### Matching a wanted maximum zone-centre phonon frequency without LO shift within crystals of space group P-4m2

The search covers 11 crystals of space group P-4m2. Target: a maximum zone-centre phonon frequency without LO shift of 713.3 cm⁻¹, within 10.0 cm⁻¹. Each candidate is calculated in turn, with PBEsol in GPAW.

Earlier calculations give the mean nearest-neighbour distance of each candidate:

```
candidate,mean nearest-neighbour distance (Å)
AlInBi2,2.7960
LiInSe2,2.5387
Al2SbAs,2.5329
AlSbAs2,2.5458
GaAlSb2,2.6539
MgHgS2,2.4735
AlInP2,2.4205
TiSnC2,2.0789
WSiC2,1.9431
KTiCuN2,2.1658
ScAlP2,2.4277
```

The choice is guided by earlier results for crystals of space group P-4m2. There, a larger mean nearest-neighbour distance usually means a lower maximum zone-centre phonon frequency without LO shift.

The search starts with LiInSe2. The result is 355.9 cm⁻¹.

Too low. WSiC2, with a smaller mean nearest-neighbour distance of 1.9431 Å, comes next. It yields 716.8 cm⁻¹.

This is the crystal sought. The search ends after two runs.